This search goes through 14 crystals of three elements to find one with a longitudinal speed of sound of 3.8 km/s, within 0.2 km/s. Candidates are calculated one by one with MACE-MPA-0, using MACE 0.3.16.

From earlier calculations, the volume per atom of every candidate is already known:

| candidate | volume per atom (Å³) |
|---|---|
| ZrHf3N4 (C2/m) | 11.8 |
| NbAlC2 (R-3m) | 10.8 |
| Ru2SiGe (Pmn2_1) | 14.4 |
| TiNb2N3 (P-3m1) | 10.4 |
| Al4GaP5 (Imm2) | 20.7 |
| LiAuTe4 (P2/c) | 30.2 |
| AlInO3 (cubic perovskite) | 10.4 |
| Li2TmIn (Heusler) | 19.7 |
| GaIn5N6 (Pmm2) | 15.4 |
| TiVC2 (P4/mmm) | 9.5 |
| CsTi2P2 (I4/mmm) | 26.0 |
| TaNb4N5 (I4/mmm) | 11.1 |
| HfRu2Ge (P4/mmm) | 15.3 |
| La4AsN3 (Pm-3m) | 21.5 |

Earlier results for crystals of three elements show that those with a larger volume per atom mostly have a lower longitudinal speed of sound. This rule guides the choice of the next candidate.

The first candidate is TiNb2N3. Its longitudinal speed of sound comes out as 7.8 km/s.

The value exceeds the target, so a crystal with a larger volume per atom comes next. For La4AsN3, with 21.5 Å³, the result is 5.1 km/s.

Linear estimate from the last two results: volume per atom about 26.8 Å³. The nearest remaining candidate, CsTi2P2 at 26.0 Å³, gives 3.9 km/s.

This result is within the tolerance, so this is the crystal being sought.